The biaxial strain in the (001) plane at which the band gap of KNO3 (Pnma) equals 5.036 eV within 0.004 eV is sought. Calculations are carried out with HSE06@PBE in GPAW 26.7.0. The geometries are those obtained from an earlier relaxation with LDA. Runs are restricted to the settings 0, +1, +2 and +3 %.

At 0 %, a value of 4.979 eV is obtained in the first run.

Because the first run was placed at the end of the available range and its value was too low, the search is restricted to the settings on one side. The next run uses +2 %, and 5.039 eV is obtained.

This is within the tolerance around the target of 5.036 eV, and the search is ended after two runs.

For a result of exactly 5.036 eV, interpolation between the runs gives a setting of approximately +1.90 %.